Candidates among films that contain aluminium for a required electron affinity

Among 14 films that contain aluminium, a crystal with an electron affinity of 4.114 eV (tolerance 0.070 eV) is sought. Candidates are calculated one after the other with PBEsol using VASP 6.6.1.

In the following table, the band gap known from earlier calculations is shown for each candidate.

| candidate | crystal structure | film | band gap (eV) |
|---|---|---|---|
| Al5Sb3As2(100) | I-4m2 | 4.2 Å | 1.240 |
| Al2InAs2P(010) | Cm | 8.1 Å | 1.177 |
| AlGa2In2As5(100) | Imm2 | 4.1 Å | 1.286 |
| Sc3AlN4(010) | P2_1/m | 6.2 Å | 1.092 |
| YScAl2N4(11-20) | R-3m | 6.2 Å | 1.405 |
| AlGaAsN(11-20) | P3m1 | 8.8 Å | 0.463 |
| GaAlAs2(110) | Pmn2_1 | 7.2 Å | 0.584 |
| Al3GaInAs5(100) | Imm2 | 4.1 Å | 1.462 |
| AlSb(110) | zinc blende | 4.4 Å | 1.351 |
| AlGaCu2O4(001) | Pnnm | 7.3 Å | 1.030 |
| Al2Ga2InAs5(11-20) | R3m | 4.1 Å | 1.651 |
| AlGaIn3As5(11-20) | R3m | 8.4 Å | 1.060 |
| AlGa3InP5(11-20) | R3m | 7.8 Å | 1.196 |
| Al5InAs3P3(010) | Cm | 17.9 Å | 0.854 |

Among films that contain aluminium, those with a larger band gap have mostly been found to have a smaller electron affinity. The choice is guided accordingly.

Starting with GaAlAs2(110), the result is 3.851 eV. Since the result is too low, a smaller band gap is required. The candidate AlGaAsN(11-20) (0.463 eV) gives 4.148 eV. The target, 4.114 eV, is met by this crystal, which is therefore the one sought.